The aim is to identify, among 9 crystals of space group P4/mmm, one with a maximum atomic spin moment of 3.8 μB (within 0.1 μB), calculating candidates one after another with AM05 in VASP 6.6.1. For reference, the table below lists the mean nearest-neighbour distance of all candidates, taken from earlier calculations.

| candidate | mean nearest-neighbour distance (Å) |
|---|---|
| Fe2Ni5Pt | 2.4759 |
| MnPd | 2.6658 |
| FeNi5PdRe | 2.5020 |
| Mn2ZnNi | 2.5166 |
| Co2SiGe | 2.4013 |
| Co2Ni5Pt | 2.4589 |
| FeCoNi5Pd | 2.4580 |
| K2FeAgH6 | 1.9068 |
| Mn2Ni5Pt | 2.4892 |

Among crystals of space group P4/mmm, a larger mean nearest-neighbour distance has mostly gone with a larger maximum atomic spin moment in earlier results, and the choice of candidates follows this trend. Calculation starts with Mn2ZnNi, which gives 3.1 μB. Since the value falls short, a candidate with a larger mean nearest-neighbour distance comes next. That is MnPd (2.6658 Å), which gives 3.8 μB. Because this result lies within the tolerance, this crystal is the one sought, identified after two runs.